The search covers 9 crystals of three elements and looks for a refractive index of 2.70 ± 0.04. Each candidate gets its own PBE calculation in Quantum ESPRESSO. All structures were relaxed with PBEsol before these calculations. The band gap of each candidate is known from earlier calculations and appears below.

<table>
<tr><th>candidate</th><th>band gap (eV)</th></tr>
<tr><td>PbTiO3 (Amm2)</td><td>1.9</td></tr>
<tr><td>Cs2TeCl6 (Fm-3m)</td><td>2.6</td></tr>
<tr><td>K2PtCl6 (Fm-3m)</td><td>1.7</td></tr>
<tr><td>SrNb2O6 (P4/mmm)</td><td>1.6</td></tr>
<tr><td>Sr3PCl3 (Pm-3m)</td><td>1.6</td></tr>
<tr><td>NbCu3Se4 (P-43m)</td><td>1.4</td></tr>
<tr><td>YScN2 (P3m1)</td><td>1.3</td></tr>
<tr><td>TaAgO3 (R-3c)</td><td>1.9</td></tr>
<tr><td>CsRb3H4 (Pm-3m)</td><td>2.4</td></tr>
</table>

Among crystals of three elements, earlier results show that a larger band gap mostly goes with a lower refractive index. This guides the choice.

For TaAgO3, the first candidate, the calculation gives 2.58.

The result falls short of the target. We move to a smaller band gap and pick K2PtCl6 (1.7 eV), which gives 1.84.

The result for K2PtCl6 moves away from the target, against the rule of thumb, so the band gap does not decide everything. Since the value is too low, we choose YScN2, whose band gap is smaller at 1.3 eV. Its result is 2.66.

This crystal is the one the search looks for, and the search ends after three runs.